Tuning the volume per atom of SrCd4Ir (Pmma) through the biaxial strain in the (001) plane

Which biaxial strain in the (001) plane gives SrCd4Ir (Pmma) a volume per atom of 23.468 Å³? A result within 0.050 Å³ counts as a hit. Runs are made with PET-MAD-S 1.6 in UPET 0.3.1. Only a fixed set of settings is available. These are -1.5, 0, +1.5 and +3 %.

The first setting tried is 0 %. It yields 23.749 Å³. The result so far is too high. We know that stretching a crystal usually gives it more volume. So the next run uses −1.5 %. It gives 23.434 Å³. This value is close enough to the target. No further runs are needed.